The goal is a lattice parameter c of 11.48 Å for Sb (R-3m), with a tolerance of 0.01 Å. We vary the share of Sb replaced by Ge and calculate each case with PBE in VASP 6.6.1. The choice is restricted. Runs are possible at 0, 3.12, 6.25 and 12.5 %, and not at values in between.

A first calculation at 12.5 % gives 11.77 Å. The first setting tried was the outermost one available. The value it produced was too high. Only one direction is left open. The next run uses 3.12 % and returns 11.55 Å. From the last two points, a straight line predicts the target at roughly 0.1 %. At 0 %, the nearest available setting, we get 11.48 Å. The result lies within the tolerance, so no further runs are needed.

The table below lists every run described above, in the order in which it was made.

| share replaced (%) | c (Å) |
|---|---|
| 12.5 | 11.77 |
| 3.12 | 11.55 |
| 0 | 11.48 |